How the volume per atom of Al5Ni (C2/m) responds to strain along [100] under uniaxial stress

We seek the strain along [100] under uniaxial stress for which the volume per atom of Al5Ni (C2/m) equals 14.67 Å³ within 0.01 Å³. The calculations are done with EAM using LAMMPS. Runs were possible only at the settings -4.5, -3, -1.5 and 0 %.

Run one is at -3 %, with a result of 14.62 Å³.

The result so far is too low. It is known that stretching a crystal usually gives it more volume. The next run therefore uses 0 %. It gives 14.75 Å³.

A linear estimate from the last two points puts the target near -1.8 %. We run at -1.5 %, the closest setting available. The result is 14.68 Å³.

This value meets the target of 14.67 Å³ within the tolerance. The search is complete.